The question here is at which strain along [001] under uniaxial stress the uniaxial stress of Ta2WMo2 (Fmmm) reaches −3.259 GPa, within 0.300 GPa. We answer it with PET-OMAD-S calculations in UPET 0.3.1. Runs can be done at -1.6, -0.8, +0.8 and +1.6 %, but not at any setting in between or beyond.

The first run, at +0.8 %, gives 1.564 GPa.

The value we have is too high, and we know that more stretching needs more tensile stress. That points us to −1.6 %. This run gives −3.187 GPa. That is close enough to the target of −3.259 GPa, so the search ends after two runs.